Goal: find which of 15 crystals of space group Imma has a formation energy of −2.03 eV/atom, within 0.09 eV/atom. The formation energy is calculated for one candidate at a time with PBE in VASP 6.6.1.

Candidates with their known mean atomic mass:

```
candidate  mean atomic mass (u)
Mg3ZnO4                   25.29
NbMo                      94.43
AlInCdO4                  45.46
In2CO                     64.41
Mg2TiO4                   22.92
ZrNbMn                    79.69
MgAlInS4                  42.05
VSnS4                     49.65
NaMnFeO4                  28.25
LiNbFeO4                  31.38
ZrHfS4                    66.33
ZrSeS                     67.42
ZrFePd                    84.50
TbMnReGe2                109.07
ScInFeS4                  49.12
```

In crystals of space group Imma, mean atomic mass is a useful guide, since earlier results mostly pair a higher mean atomic mass with a higher formation energy.

Starting with ZrSeS: −1.44 eV/atom.

That is too high, so the next candidate should have a lower mean atomic mass: VSnS4, with 49.65 u, which gives −0.53 eV/atom.

For VSnS4 the value moved away from the target, against the rule of thumb. The mean atomic mass alone does not decide, and the search continues. Since the value is too high, Mg2TiO4 is tried next for its lower mean atomic mass of 22.92 u. It gives −2.90 eV/atom.

A straight line through the last two results puts the target at a mean atomic mass of about 32.73 u. Of those left, LiNbFeO4 comes nearest (31.38 u) and gives −2.06 eV/atom.

This is the crystal sought, and the search ends.